# Al (fcc): finding the pressure that gives the wanted change in volume per atom

Here we look for a pressure that brings the change in volume per atom of Al (fcc) to -8.1 %. The tolerance is 0.3 %. The runs use r2SCAN in the unnamed code. Only a fixed set of settings can be run: 3, 6, 9 and 12 GPa.

The first run, at 12 GPa, gives -9.9 %. The first run sat at one end of the settings, and the value was too low. There is nowhere to go but the other way. So the next run uses 9 GPa, which gives -7.9 %. This is close enough to the target of -8.1 %, and we stop after two runs. An interpolation between the runs puts exactly -8.1 % at roughly 9.30 GPa.